**Biaxial strain in its plane required for a target mean nearest-neighbour distance in AgF (single layer)**

The target is a mean nearest-neighbour distance of 2.359 Å for AgF (single layer), within 0.002 Å, and the setting to be found is the biaxial strain in its plane. All runs use r2SCAN in VASP. Only the settings -2, -1, 0, +1 and +2 % can be used for the calculations.

We start at −1 %, which gives 2.365 Å. With the result too high, the choice of the next setting follows from the fact that stretching a crystal usually moves its atoms apart. Running −2 % gives 2.360 Å. With this result inside the tolerance, the search for 2.359 Å is complete after two runs.